This search looks for a crystal with a static permittivity of 9.03, within 1.00, among 13 crystals that contain tungsten. Each candidate in turn gets a PBE calculation in VASP.

Earlier calculations give the band gap of each candidate, as listed below.

```
candidate  structure  band gap (eV)
Li6WO6           R-3           3.32
MgZnW2O8          P2           3.06
CaWO4       I4_1/amd           4.33
ZrWN2O2           Pc           1.07
WN2         P6_3/mmc           1.23
WSO6             R-3           1.91
Ca2CrWO8       I-4m2           2.75
WN2            P-6m2           1.08
CsLiWO4          I-4           4.71
Ba2MgWO6       Fm-3m           2.83
La2WO6           R-3           3.04
LiNbWO6           R3           2.82
Ba2CaWO6        I4/m           2.89
```

The choice follows a trend in earlier results for crystals that contain tungsten: where the band gap is larger, the static permittivity is mostly lower.

A calculation on Ba2CaWO6 opens the search and returns 29.15.

Too high, so we turn to Li6WO6, whose band gap of 3.32 eV is larger. It gives 13.43.

To bring the result down toward the target, we choose a larger band gap: CaWO4 with 4.33 eV, giving 8.90.

This crystal is the one the search looks for, so the search ends here.